## Finding the biaxial strain in the (0001) plane that gives Al2InN3 (P-3m1) the wanted strain normal to the plane

At which biaxial strain in the (0001) plane does the strain normal to the plane of Al2InN3 (P-3m1) reach -0.24 %, within 0.06 %? Calculations with PET-OMat-S in UPET are used to find out. Calculations are available only at -2, -1, +1 and +2 %.

At -1 %, the starting point, the result is 0.39 %. The current result is too high, and a crystal that is stretched in a plane usually gets thinner across it. This points to +2 % as the next setting. The run there gives -0.46 %. A linear estimate from the last two results puts the target near +1.2 %. The closest setting available, +1 %, gives -0.21 %. This is within the tolerance, and the search ends.